## Band gap screening across crystals of space group R3m

Question: which of 13 crystals of space group R3m has a band gap of 0.385 eV, within 0.040 eV? The band gap is calculated with LDA in PySCF 2.15.1, one candidate at a time. Lattice parameters and atomic positions come from an earlier relaxation with PBEsol.

The mean atomic mass of each candidate is already known:

```
candidate    mean atomic mass (u)
Zn2SeS                      60.45
TiSiC2                      24.99
AgBiTe2                    143.01
AlBAs2                      46.91
Al2SbAs                     62.66
SiSn2Pb                    118.18
AlGaSbP                     62.36
Si4SnC5                     29.11
AlIn4P5                     64.11
Zr2Si3GeN8                  32.24
Al2AsP                      39.96
ZrSi3GeSnN8                 34.21
Cd2SnPb2S5                  91.82
```

Trend for crystals of space group R3m from earlier results: higher mean atomic mass, mostly smaller band gap. The search follows this trend. The first candidate is Si4SnC5. Its band gap comes out as 0.903 eV. The value is above the target. The next candidate, Al2SbAs, has a higher mean atomic mass (62.66 u) and gives 0.400 eV. This meets the target within the tolerance, and the search among the crystals ends here.